The search for a given mean nearest-neighbour distance among crystals of space group I4/mmm

Calculations with PET-OMAD-S in UPET are used to find, among 16 crystals of space group I4/mmm, a crystal with a mean nearest-neighbour distance of 2.8555 Å, within 0.0400 Å. The candidates are treated one at a time.

Each candidate is listed below together with its mean atomic mass, which is already known.

```
candidate    mean atomic mass (u)
Zr2Zn                        82.6
Zr3Hf2S10                    63.4
Y2Sc3N5                      38.3
Ti2TaNbAl4                   59.7
ZrCd3                       107.1
Ti3Nb                        59.1
HfH2                         60.2
NaYBi                       107.0
Rh                          102.9
Li3SbO4                      25.8
Ba2TiTe4                    119.0
ScZn2                        58.6
Sr3Ru2Br2O5                  58.7
Ta2Nb2CN3                    75.2
Sn3Te2S                     107.2
CdAg2                       109.4
```

As earlier results for crystals of space group I4/mmm show, those with a higher mean atomic mass mostly have a larger mean nearest-neighbour distance as well, and this relationship informs the order in which candidates are examined. The search begins with Y2Sc3N5, for which the calculation gives 2.2556 Å. The result is below the target, which points to a crystal with a higher mean atomic mass. For Zr2Zn, with a mean atomic mass of 82.6 u, the value obtained is 2.8852 Å. With this result, the crystal sought has been found, the target of 2.8555 Å having been met after two runs.